Question: at which pressure does the lattice parameter a of NaSbF6 (Fm-3m) reach 8.17 Å, within 0.03 Å? I answer it with PBEsol calculations in VASP 6.6.1. I can only run the calculations at 0, 2.5, 5 and 10 GPa.

Starting point: 0 GPa, giving 8.38 Å. The value so far is too high. Since pressure usually shortens the lattice parameters, I moved to 5 GPa, which gives 8.02 Å. A straight line through the last two runs reaches the target at about 2.9 GPa. The nearest available setting is 2.5 GPa, which gives 8.16 Å. Close enough to 8.17 Å. I stop the search after three runs.